At which biaxial strain in the (0001) plane does the volume per atom of Ti3Pt3Si2Ge (P-62m) reach 15.27 Å³, within 0.03 Å³? Calculations with r2SCAN in VASP answer this. The available settings are -1, 0, +1 and +2 %, and no others can be run.

The first setting is −1 %, and it gives 15.04 Å³. So far the result is too low. It is known that stretching a crystal usually gives it more volume. This points to 0 % as the next setting, which gives 15.19 Å³. A linear estimate from the last two runs points to about +0.5 %. The closest setting on offer is +1 %. It gives 15.33 Å³. Among the available settings, none hits the target. The results for 0 % and +1 % bracket 15.27 Å³, and these two settings are neighbours. The better of them is +1 %, with 15.33 Å³. By linear interpolation, the target would be reached at roughly +0.6 %.